At what biaxial strain in the (001) plane does TaAs (I4_1md) reach a mean nearest-neighbour distance of 2.606 Å, within 0.001 Å? Calculations with PBEsol in GPAW can answer that, as follows. The set of settings is fixed at -0.8, 0, +0.8 and +1.6 %, and runs outside that set are not possible.

Starting at 0 %, the calculation gives 2.597 Å. The value so far is too low. Since stretching a crystal usually moves its atoms apart, the next setting to try is +0.8 %, which gives 2.601 Å. Fitting a straight line to the last two runs gives roughly +1.80 %. Taking the nearest available setting, +1.6 %, the result is 2.606 Å. That counts as a match for the target, and the search is finished after three runs.